The question is which of 8 crystals that contain tin has a mean nearest-neighbour distance of 2.30 Å, within 0.02 Å. We calculate the mean nearest-neighbour distance one candidate at a time, with rev-vdW-DF2 in VASP 6.6.1. The following table shows the mean atomic mass, which is known for every candidate.

```
candidate         mean atomic mass (u)
SrSnO2 (P4mm)                     59.6
WSnS4 (Cm)                        71.8
Sn2SeS (Pmc2_1)                   87.1
TiSn2Te6 (C2/m)                  116.8
SnPbO2 (Pbcm)                     89.5
CuGe2SnO5 (P3m1)                  45.3
GeSn6C5 (P3m1)                    70.4
PtSn3SeS7 (P3m1)                  71.2
```

Earlier results for crystals that contain tin show that those with a higher mean atomic mass mostly have a larger mean nearest-neighbour distance, and this guides the choice.

The first candidate is Sn2SeS, and its mean nearest-neighbour distance comes out as 2.69 Å.

We are above the target, so we move to a lower mean atomic mass and take SrSnO2 (59.6 u). The result is 2.29 Å.

The search is complete after two runs, since this crystal meets the requirement.